Selecting from crystals that contain tin a crystal with a wanted mean nearest-neighbour distance

Among 10 crystals that contain tin, we seek a mean nearest-neighbour distance of 2.24 Å, within 0.04 Å. Each trial is one SevenNet-0 calculation in SevenNet. Each candidate's mean atomic mass is available from the start:

| candidate | structure | mean atomic mass (u) |
|---|---|---|
| SnSiO4 | Pmma | 35.13 |
| SnS2 | I-42d | 60.94 |
| Mg2SiSnN4 | I-4 | 31.43 |
| NaLiSn4O6 | P-3m1 | 50.06 |
| Ge5SnPb4 | I-4m2 | 131.07 |
| SnSiO4 | I4_1/amd | 35.13 |
| Rb2SnBr6 | Fm-3m | 85.45 |
| ZrSnPb2O6 | Fm-3m | 72.03 |
| TiSnO4 | I-4m2 | 38.43 |
| ZrHfGeSnO8 | I-4 | 49.09 |

Guide: in earlier results for crystals that contain tin, the mean nearest-neighbour distance is mostly larger where the mean atomic mass is higher.

The first candidate is SnSiO4 (Pmma), with a mean nearest-neighbour distance of 1.72 Å. To bring the value up, we choose a higher mean atomic mass. Rb2SnBr6 has 85.45 u and gives 2.92 Å. The last two results, on a straight line, meet the target at a mean atomic mass of about 56.94 u. Nearest among those left: SnS2, 60.94 u, giving 2.43 Å. A straight line through the last two results puts the target at a mean atomic mass of about 51.44 u. Of the crystals left, NaLiSn4O6 comes nearest (50.06 u), and it gives 2.25 Å. This is the one looked for. It agrees with 2.24 Å within the tolerance.